Task: which of 12 crystals that contain titanium has a density of states near the Fermi level of 0.980 states/eV per atom, within 0.020 states/eV per atom? We calculate the density of states near the Fermi level with PBEsol in GPAW, one candidate at a time.

We already know the mean nearest-neighbour distance of every candidate from earlier calculations:

```
candidate   structure  mean nearest-neighbour distance (Å)
TiAlCuAg         P4mm                                2.641
TiAgPdSi        F-43m                                2.684
TiAl           P4/mmm                                2.796
Zr2TiNbSi4         Pm                                2.534
TiAl4CoNi2         Pm                                2.412
TiTaSi4          Amm2                                2.507
Ti4C3N          Pm-3m                                2.138
LaTi2BiO6         R32                                2.082
Ti3Bi        P6_3/mmc                                2.852
HfTi3N4         Pm-3m                                2.153
TiTaIr2        P4/mmm                                2.687
Ti5Cu3         P4/mmm                                2.668
```

Which candidate comes next? For crystals that contain titanium, earlier results help. A larger mean nearest-neighbour distance there mostly means a higher density of states near the Fermi level.

1. We start with Ti4C3N. Its density of states near the Fermi level comes out as 0.219 states/eV per atom.
2. This is too low. So we pick a crystal with a larger mean nearest-neighbour distance: TiTaIr2, with 2.687 Å. It gives 0.652 states/eV per atom.
3. The result is too low. Next comes a crystal with a larger mean nearest-neighbour distance. We take Ti3Bi (2.852 Å) and get 1.496 states/eV per atom.
4. A straight line through the last two results reaches the target at a mean nearest-neighbour distance of about 2.751 Å. The nearest remaining candidate is TiAl, with 2.796 Å. We get 0.899 states/eV per atom.

After four runs, no crystal was found. The results point to a mean nearest-neighbour distance from 2.796 Å to 2.852 Å. None of the remaining candidates falls in this window. TiAl came closest, at 0.899 states/eV per atom.